Candidates are taken from 11 crystals that contain tellurium and calculated one by one with Quantum ESPRESSO at the PBEsol level, until one has a maximum zone-centre phonon frequency without LO shift within 20.00 cm⁻¹ of 722.54 cm⁻¹.

For each candidate, the mean nearest-neighbour distance from earlier calculations is listed below.

```
candidate      structure  mean nearest-neighbour distance (Å)
ScAuTe2             R-3m                                2.638
ZnCd4Te3Se2          R3m                                2.648
Hg3PbTe4           P-43m                                2.877
CdHg4Te5           I-4m2                                2.824
MgTe         zinc blende                                2.788
TeO3                R-3c                                1.947
CdHg3TeS3           P3m1                                2.573
TlAgTe              Pnma                                2.944
GeSnTeSe             R3m                                2.850
HgTe              P6_422                                2.851
Cd4HgTe3Se2          R3m                                2.713
```

Earlier results for crystals that contain tellurium show that those with a larger mean nearest-neighbour distance mostly have a lower maximum zone-centre phonon frequency without LO shift. This guides the choice of candidates.

The first candidate is Hg3PbTe4. Its maximum zone-centre phonon frequency without LO shift is 121.10 cm⁻¹.

Too low. Next candidate with a smaller mean nearest-neighbour distance: CdHg3TeS3 (2.573 Å), result 273.93 cm⁻¹.

Since the value is below the target, TeO3 is chosen for its smaller mean nearest-neighbour distance (1.947 Å). Result: 769.49 cm⁻¹.

The search ended without a match. Based on the results so far and the rule that guided the search, the wanted crystal should have a mean nearest-neighbour distance between 1.947 Å and 2.573 Å. None of the untried candidates lies in that range. The closest result was that of TeO3, at 769.49 cm⁻¹.